We sought the biaxial strain in the (11-20) plane at which the density of CdCu2Sn (P-6m2) reaches 7.792 g/cm³ within 0.005 g/cm³, using PET-OMat-S calculations in UPET. Calculations are available only at the following settings: -1.2, 0, +1.2 and +2.4 %.

The first setting, 0 %, gives a value of 7.837 g/cm³. It is known that stretching a crystal usually lowers its density. As the value so far was too high, the search moved to +2.4 %, where the result was 7.789 g/cm³. With the target of 7.792 g/cm³ reproduced within the tolerance, the search is complete. Interpolated between the runs, exactly 7.792 g/cm³ would be attained at roughly +2.25 %.